Finding a target formation energy among crystals that contain zinc

Here is how I searched the 15 crystals that contain zinc for one with a formation energy of -2.245 eV/atom, to within 0.100 eV/atom. Each formation energy was calculated separately with PBE+U in VASP.

Below is a table of the candidates with their mean atomic mass, known in advance.

| candidate | structure | mean atomic mass (u) |
|---|---|---|
| Rb4ZnCo3F12 | Cmmm | 40.6 |
| Mn2ZnCo2O8 | C2 | 32.4 |
| K2Zn2CoO4 | C2/c | 36.9 |
| MgZn3Ni3O8 | R-3m | 35.0 |
| K4Zn3CoF12 | Cmmm | 32.0 |
| Gd2Zn9Co3 | Cmcm | 77.1 |
| CaZn3Cr4O12 | Im-3 | 31.8 |
| Li4ZnCr3O8 | R-3m | 23.6 |
| LiZnFeF6 | P-31c | 26.9 |
| LaEu2Zn4Pd4 | Immm | 102.7 |
| Mn9ZnCo2O16 | C2 | 33.3 |
| Gd5Zn2Sn | I4/mcm | 129.5 |
| RbZnFeF6 | Imma | 35.6 |
| V2Zn4O9 | P-3c1 | 33.8 |
| ZnCr3Fe8O16 | P-4m2 | 33.0 |

Since earlier results for crystals that contain zinc show that a higher mean atomic mass mostly comes with a higher formation energy, I let this guide the choice.

My first choice was V2Zn4O9, and its formation energy turned out to be -1.989 eV/atom. This was too high, which called for a lower mean atomic mass. I chose Li4ZnCr3O8 at 23.6 u, and the result was -2.230 eV/atom. That makes this crystal the one being looked for, and the search stops here.